Adjusting biaxial strain in the (110) plane to reach a set Drude plasma energy in TiRu (CsCl type)

At which biaxial strain in the (110) plane would the Drude plasma energy of TiRu (CsCl type) come to 4.879 eV, within 0.010 eV? This was determined by PBEsol calculations in the unnamed plane-wave code. Calculations could be carried out only at 0, +1, +2 and +3 %.

At +2 %, the first run gave 4.799 eV. The result was too low. With only one point, the direction was unknown, so +1 % was tried next, and it gave 4.880 eV.

With the result within the tolerance around the target of 4.879 eV, the search was complete after two runs. Interpolated between the runs, the setting for exactly 4.879 eV was about +1.01 %.